Which of 12 crystals that contain zinc has an effective electron mass of 0.33 mₑ, within 0.01 mₑ? The effective electron mass is calculated with r2SCAN in VASP, one candidate at a time.

Values of the minimum direct gap from earlier calculations are given below for all candidates.

```
candidate	structure	minimum direct gap (eV)
RbZn2BO3F2	R32	4.5
Zn3Si2GeP6	C2	1.0
Zn2Cd3Se2S3	R3m	1.2
ZnCd3SeS3	Pm	1.6
ZnAg2SiS4	I-42m	1.8
Mg3Zn3Cd2O8	Cm	1.0
Zn4CdSe4S	Imm2	1.8
ZnBeHgTe3	Cm	1.3
Zn4HgTe5	R3m	0.9
Sr3ZnO4	Cmmm	2.5
Mg3ZnSn2O8	R-3m	1.9
Zn3P2	P4_2/nmc	0.7
```

Among crystals that contain zinc, a larger minimum direct gap has mostly gone with a larger effective electron mass in earlier results. The choice of candidates follows this.

Starting with Mg3ZnSn2O8, the result is 0.28 mₑ. The result falls short of the target. The next candidate should have a larger minimum direct gap, and Sr3ZnO4, at 2.5 eV, is chosen. It yields 0.33 mₑ. The result matches the target of 0.33 mₑ within the tolerance. This crystal is the one looked for.